Setting the effective hole mass of CO2 (Cmce) through the pressure

This workflow searches for the pressure that brings the effective hole mass of CO2 (Cmce) to 2.753 mₑ (tolerance 0.030 mₑ). Each run is an EV93 calculation in VASP. The geometries used here were obtained from an earlier relaxation with HSE06+D3. Runs are possible at 0, 0.5, 1 and 2 GPa and at no other setting.

The search begins with a run at 0 GPa. The result is 3.357 mₑ. The first run used a setting at the end of the available range, and its result was too high. Only settings on one side therefore remain, and the next to try is 1 GPa, which gives 2.960 mₑ. A linear estimate from the last two results puts the target at roughly 1.52 GPa, so the next run is at 2 GPa. It gives 2.743 mₑ. That is within the tolerance of the target value, and no further runs are needed.